Here it is shown how the biaxial strain in the (0001) plane can be found at which the strain normal to the plane of Zn3TeS2 (P3m1) equals 1.24 % to within 0.10 %. Each run is a calculation with LDA in GPAW. Calculations can be run only at the following settings: -2, -1, +1 and +2 %.

The search is started at -1 %, where 0.64 % is obtained. So far the result is too low. It is known that a crystal that is stretched in a plane usually gets thinner across it. Accordingly, -2 % is tried next, and 1.29 % is obtained. The required accuracy has been reached, and the search is finished with two runs.